Our question: at what pressure does the lattice parameter c of GeBiSbSe4 (I-4m2) reach 11.009 Å, within 0.020 Å? We answer it with PBEsol calculations in GPAW. Our choice is limited to 0, 2, 4 and 8 GPa. Any other setting is outside what we can compute.

The first run is at 0 GPa. It gives 11.272 Å. We are too high at the moment. Recall that pressure usually shortens the lattice parameters. This points us to 4 GPa, which gives 11.006 Å. This is close enough to the target of 11.009 Å. We stop here.